Task: find the biaxial strain in the (001) plane at which the in-plane stress of PbTiO3 (P4mm) reaches 1.310 GPa within 0.300 GPa, using PBE calculations in VASP. The search is restricted to the settings -2, -1, +1 and +2 %.

First, at -2 %, the result is -3.464 GPa.

The current value is too low. As more stretching needs more tensile stress, -1 % is the setting to try next. It gives -1.662 GPa.

A linear estimate puts the target at about +0.6 %, so +1 % is next and gives 1.476 GPa.

This lies within the tolerance. Done after three runs.